We look for the biaxial strain in the (010) plane that brings the mean nearest-neighbour distance of Zr2HfTiO8 (Cm) to 2.005 Å within 0.001 Å, using PET-OMat-S+D3(BJ) in UPET 0.3.1. Only -0.75, 0, +0.75 and +1.5 % are available as settings for the runs.

At 0 %, the first calculation yields 2.012 Å. We know that stretching a crystal usually moves its atoms apart. With the current value too high, this points to -0.75 %, which yields 2.005 Å. That is close enough to the target 2.005 Å, and the search ends. It takes two runs in total.